### Finding the strain along [010] under uniaxial stress at which CsBSe3 (P2_1/c) reaches a target volume per atom

The volume per atom of CsBSe3 (P2_1/c) is to be brought to 28.054 Å³, within 0.010 Å³, by choosing the strain along [010] under uniaxial stress. The calculations use VASP with PBEsol. Calculations can be done at -3, -2, -1 and 0 % and at no other setting.

A first calculation at 0 % yields 28.326 Å³. It is known that stretching a crystal usually gives it more volume. With the current value too high, the search continues at −2 %, which yields 28.147 Å³.

The last two runs, joined by a straight line, point to about −3.0 %. At −3 %, the nearest setting available, the result is 28.060 Å³. The result lies close enough to 28.054 Å³, so the search stops after three runs.